# GaIn3Se3S (P3m1): setting the minimum direct gap by pressure

Sought here is the pressure that gives GaIn3Se3S (P3m1) a minimum direct gap of 0.37 eV within 0.02 eV. The values come from PBEsol+D3 in SIESTA. At settings other than 0, 2, 4 and 8 GPa, no runs can be done.

First run: 0 GPa, giving 0.33 eV. Starting from an extreme setting gave a value that was too low. That leaves settings on one side only, and 4 GPa comes next, with a result of 0.58 eV.

Results at 0 GPa and 4 GPa lie on either side of the target. At 2 GPa, between them, the value is 0.43 eV. Neither 0 GPa nor 2 GPa hits the target of 0.37 eV within the tolerance, although the two neighbouring settings bracket it. With 0.33 eV, 0 GPa comes closest. On a straight line between their results, the target falls at about 0.8 GPa.